Selecting one of the crystals that contain iron by its mean nearest-neighbour distance

The question was which of 10 crystals that contain iron had a mean nearest-neighbour distance of 2.60 Å, within 0.02 Å. The mean nearest-neighbour distance was calculated with PET-OMat-S in UPET, one candidate at a time. Already known for all candidates was the mean atomic mass, as shown in the following table.

| candidate | structure | mean atomic mass (u) |
|---|---|---|
| FeCo2PtB4 | Pm | 51.5 |
| Fe2CoCu | Pmmm | 58.5 |
| FeNi | C2/m | 57.3 |
| MnFeNi3Ir3 | P-4m2 | 107.9 |
| ZrFePdSi2 | I-4m2 | 61.9 |
| FePd4Pt3 | I4/mmm | 133.3 |
| Mn2Fe2Ni | I4mm | 56.1 |
| Fe2NiS4 | spinel | 42.7 |
| FeSe | NiAs type | 67.4 |
| Fe3Co5 | Pmm2 | 57.8 |

The selection was guided by earlier results for crystals that contain iron, in which the mean nearest-neighbour distance was mostly larger where the mean atomic mass was higher. The first crystal calculated was ZrFePdSi2. Its mean nearest-neighbour distance came out at 2.46 Å. Too low a value led to MnFeNi3Ir3, whose mean atomic mass of 107.9 u was higher. The calculation gave 2.59 Å. It was thus the crystal that had been looked for, with a result matching the target of 2.60 Å.